### Finding the strain along [0001] under uniaxial stress that gives ZnPb6Se7 (R-3m) a target volume per atom

At which strain along [0001] under uniaxial stress does the volume per atom of ZnPb6Se7 (R-3m) reach 26.912 Å³, within 0.009 Å³? We answer this with PET-OMAD-S calculations in UPET. Keep in mind that runs are possible only at 0, +1.2, +2.4 and +3.6 %.

Our first calculation is at 0 %. It gives 26.787 Å³.

The current value is too low, and since stretching a crystal usually gives it more volume, we choose +2.4 % for the next run. It yields 26.908 Å³. This is close enough to 26.912 Å³, so the search is complete after two runs.